The question addressed here is which of 10 crystals of space group P-6m2 has a density of states near the Fermi level of 0.48 states/eV per atom, within 0.02 states/eV per atom. The density of states near the Fermi level is calculated for one candidate at a time with WC in GPAW 26.7.0. The calculations rest on crystal structures obtained beforehand by relaxation with r2SCAN. The table below gives the mean atomic mass, known in advance, for every candidate.

| candidate | mean atomic mass (u) |
|---|---|
| ZnSiN2 | 30 |
| Ga2CdSnO6 | 47 |
| Sc2TlP3 | 65 |
| Zn3TlAs2P | 83 |
| NbRh6Mo | 101 |
| Sc2GaP3 | 42 |
| NbIr6Mo | 168 |
| W4MoN5 | 90 |
| In2CdGeO6 | 51 |
| In2CdSnO6 | 56 |

In crystals of space group P-6m2, a higher mean atomic mass has usually been associated with a higher density of states near the Fermi level. This observation, limited to crystals of space group P-6m2, guides the order in which candidates are examined.

For Ga2CdSnO6, the first candidate, the density of states near the Fermi level is found to be 0.10 states/eV per atom.

This result is too low, so a crystal with a higher mean atomic mass is taken next: NbRh6Mo, whose mean atomic mass is 101 u. It gives 0.72 states/eV per atom.

A straight line through the last two results places the target at a mean atomic mass of about 80 u. Among the remaining candidates, Zn3TlAs2P comes nearest, with 83 u, and gives 0.47 states/eV per atom.

The result matches the target of 0.48 states/eV per atom, so this crystal is the one sought, found after three runs.